Finding the strain along [110] under uniaxial stress that gives SrSnO3 (I4/mcm) the wanted onset of strong absorption

Using VASP with r2SCAN, I searched for the strain along [110] under uniaxial stress at which the onset of strong absorption of SrSnO3 (I4/mcm) comes to 4.223 eV, within 0.007 eV. For this check, the available settings are -3.6, -2.4, -1.2 and 0 %, so the answer has to come from one of those.

Run 1 at 0 % comes out at 4.128 eV.

The value from the first run is too low, and that run used the end setting of the range. So the only settings worth trying are on the opposite side. With -1.2 % the result is 4.181 eV.

A linear estimate gives about -2.2 %. The closest available setting is -2.4 %, with 4.223 eV.

That meets the target of 4.223 eV within the tolerance. The search is finished.

Below is the full list of runs, in the order I made them.

```
strain (%),onset of absorption above 10 per μm (eV)
0,4.128
-1.2,4.181
-2.4,4.223
```